The task is to find the pressure that brings the mean nearest-neighbour distance of NiWSi (Amm2) to 2.3984 Å within 0.0010 Å. To this end, calculations were performed with PBEsol in VASP. It should be noted that results can be obtained only at 0, 3, 6 and 12 GPa.

The initial run was made at 12 GPa and produced 2.3860 Å.

It is established that pressure usually brings the atoms closer together. Given that the value so far is too low, the next setting to examine is 3 GPa, and its result is 2.4055 Å.

A straight line through the last two runs reaches the target at about 6.3 GPa. The nearest available setting is 6 GPa, which gave 2.3991 Å.

The search is therefore complete, having required three runs in total.